### Share of O replaced by Cl and the lattice parameter b of Ta2O5 (Pmmn)

The aim was to find the share of O replaced by Cl at which the lattice parameter b of Ta2O5 (Pmmn) reached 13.1471 Å, within 0.0500 Å. Each run was a PBEsol calculation in the unnamed code. No runs were possible at settings other than 0, 2.5, 5 and 10 %.

The first run, at 5 %, gave 13.3569 Å.
The value exceeded the target, and one run alone gave no direction. A run at 0 % followed and gave 12.9925 Å.
From the last two runs, a linear estimate placed the target near 2.1 %. The closest setting that could be used was 2.5 %, where the value was 13.1746 Å.
The run at 2.5 % gave 13.1746 Å, close enough to 13.1471 Å, so no further runs were made. The search took three runs.